# Screening films with (100) faces for a target ionisation energy

The aim is to identify which of 13 films with (100) faces has an ionisation energy of 6.55 eV, within 0.10 eV. The ionisation energy is calculated for one candidate at a time, using r2SCAN in GPAW 26.7.0. The table below lists the previously calculated band gap for each of the candidates.

```
candidate	crystal structure	film	band gap (eV)
In5Sb3P2(100)	Imm2	4.4 Å	1.636
Al2PN(100)	P-4m2	12.4 Å	0.989
In3As2P(100)	I-4m2	4.3 Å	1.802
CsAuBr3(100)	I4/mmm	15.3 Å	1.153
In3SbAsP(100)	Imm2	10.9 Å	0.778
SiGe2(100)	C2/m	5.9 Å, H-capped	1.753
GeO2(100)	rutile	6.6 Å	3.004
ZrSO(100)	P4/nmm	9.0 Å	1.945
HfO2(100)	I4_1/amd	4.0 Å	4.833
Ag3PSe4(100)	Pmn2_1	11.8 Å	1.221
NaAlSi(100)	P4/nmm	12.3 Å	0.167
Cd2Sn3O8(100)	C2/m	10.6 Å	2.264
GeSnO4(100)	I-4m2	5.9 Å	1.781
```

Previous calculations on films with (100) faces show a tendency for the ionisation energy to be higher when the band gap is larger. This tendency informs the choice of the next candidate. NaAlSi(100) is taken as the first candidate. The calculated ionisation energy is 3.43 eV. As the result is too low, a candidate with a larger band gap is taken next. For GeO2(100) (3.004 eV), the calculation gives 8.88 eV. The straight line through the two latest results reaches the target at a band gap near 1.791 eV. GeSnO4(100), whose band gap of 1.781 eV is the closest among those left, gives 6.60 eV. This is the crystal that was sought, and the search concludes here.